Searching crystals of two elements for a target density

The goal is to find, among 13 crystals of two elements, one with a density of 4.84 g/cm³ ± 0.30 g/cm³. Each candidate is calculated with r2SCAN in VASP 6.6.1. The candidates and their known mean atomic masses are listed here.

| candidate | mean atomic mass (u) |
|---|---|
| AsP (R3m) | 52.9 |
| SiPb2 (Imm2) | 147.5 |
| PtGe2 (fluorite) | 113.4 |
| InBi (zinc blende) | 161.9 |
| AlW (Cmmm) | 105.4 |
| NiSe2 (Pnnm) | 72.2 |
| TaCo (WC type) | 119.9 |
| SnPb (P4/mmm) | 163.0 |
| SrCa3 (Cu3Au type) | 52.0 |
| V3Au (Pm-3n) | 87.4 |
| Mo3P2 (P4/mbm) | 70.0 |
| SiGe7 (P3m1) | 67.1 |
| TiW (Cmm2) | 115.9 |

Among crystals of two elements, a higher mean atomic mass has mostly gone with a higher density in earlier results. The search uses this to pick candidates.

The search begins with TaCo, whose density is 13.61 g/cm³.

Above the target, so the search turns to a lower mean atomic mass. SrCa3, at 52.0 u, yields 1.86 g/cm³.

From a linear estimate, the target lies at a mean atomic mass of about 69.2 u. Among the candidates left, Mo3P2 is closest with 70.0 u, giving 8.26 g/cm³.

A linear estimate from the last two results points to a mean atomic mass near 60.4 u. The closest remaining candidate is SiGe7, at 67.1 u, with a result of 4.97 g/cm³.

The search therefore ends here, with this crystal as the one sought.